Among 13 crystals that contain indium, a crystal with a density of 4.7 g/cm³, within 0.3 g/cm³, was sought by calculating the density of one candidate after another with r2SCAN in the unnamed code.

Each candidate's mean atomic mass, which is known in advance, appears in the following table.

| candidate | structure | mean atomic mass (u) |
|---|---|---|
| In4As2PN | Cm | 82 |
| InSb2BrO4 | P4/mmm | 63 |
| Zr3HfIn6Au6 | I-42m | 145 |
| Al2GaIn2P5 | R3m | 51 |
| Ta2In3 | P4/m | 141 |
| InAg2BS4 | I-4 | 59 |
| Al3In | I4/mmm | 49 |
| InAs | wurtzite | 95 |
| La2MgIn9 | P-3m1 | 111 |
| BaMgIn3 | I-4m2 | 101 |
| In2HgTe4 | I-4 | 134 |
| GaInBiP | R3m | 106 |
| InW | CsCl type | 149 |

The choice was guided by earlier results for crystals that contain indium, in which a higher mean atomic mass usually accompanied a higher density. The initial candidate, InSb2BrO4, has a calculated density of 6.6 g/cm³. Since the value exceeds the target, the next candidate is Al3In, whose mean atomic mass is lower at 49 u. Its result is 4.4 g/cm³. This crystal is therefore the one that was sought, and the search ended there.